Suppose we need a crystal with a Debye temperature of 708.16 K, within 10.00 K, and we have 8 crystals of space group R-3m that contain carbon to choose from. The Debye temperature is calculated with PET-OMat-S in UPET, one candidate at a time. The table below gives the mean atomic mass of each candidate, a value we already know before the search begins.

\begin{tabular}{lr}
\hline
candidate & mean atomic mass (u) \\
\hline
ScVC2 & 29.98 \\
ScTaC2 & 62.48 \\
ScNbC2 & 40.47 \\
Zr2Nb2CrC5 & 48.03 \\
Y2CN & 50.96 \\
CaAs2C & 50.48 \\
Hf3TaC4 & 95.56 \\
Zr5C2N3 & 52.22 \\
\hline
\end{tabular}

Earlier results for crystals of space group R-3m that contain carbon show that those with a higher mean atomic mass mostly have a lower Debye temperature, and we can use this to guide our choice.

The first candidate is ScTaC2, and the calculation gives a Debye temperature of 638.41 K. That falls short of the target, so we move to a lower mean atomic mass and calculate Zr5C2N3 (52.22 u). The result is 648.97 K. To bring the value up toward the target, we pick a crystal with a lower mean atomic mass, namely Zr2Nb2CrC5 with 48.03 u. It yields 709.64 K. So this is the crystal we were looking for, with a result close enough to 708.16 K. The search took three runs.